Biaxial strain in the (010) plane needed for the target band gap of H4C9N2O (C2/m)

Using r2SCAN+rVV10 in the unnamed code, we search for the biaxial strain in the (010) plane at which the band gap of H4C9N2O (C2/m) equals 1.590 eV within 0.010 eV. Only the settings -2, -1, 0, +1 and +2 % are available for runs.

The first result, at 0 %, is 1.667 eV.

Too high. One point gives no direction, so the second run is at +1 %, giving 1.715 eV.

A straight line through the last two runs reaches the target at about -1.6 %. The nearest available setting, -2 %, gives 1.558 eV.

By a straight line through the last two points, the target lies near -1.4 %. At -1 %, the closest available, the result is 1.615 eV.

No setting meets the target. -2 % and -1 % are neighbours and bracket 1.590 eV, yet both miss the tolerance. Closest: -1 %, at 1.615 eV. Linear interpolation places the target near -1.4 %.